Among 9 crystals that contain mercury, we look for an elastic constant C33 of 125.8 GPa within 2.0 GPa. Candidates are run one after another with PET-MAD-S 1.6+D3(BJ) in UPET.

The table below lists the formation energy for each candidate, as known from earlier calculations.

```
candidate	structure	formation energy (eV/atom)
Zn3HgS4	P3m1	-0.832
Cd3Hg2Se2S3	R3m	-0.583
CdHgSeS	P3m1	-0.509
CdHgI4	P-4m2	-0.761
ZnHgS2	P3m1	-0.625
Hg7Se3S4	R3m	-0.251
Zn2CdHgS4	R3m	-0.775
Hg5Se2S3	R3m	-0.252
Hg3SeS2	P3m1	-0.255
```

Among crystals that contain mercury, a higher formation energy has mostly gone with a lower elastic constant C33 in earlier results, and the search uses this as a guide. We start with Zn3HgS4, which gives 140.1 GPa. With the result too high, we turn to Zn2CdHgS4, which has a higher formation energy (-0.775 eV/atom). Result: 124.8 GPa. Here the search ends, since this is the crystal that was looked for.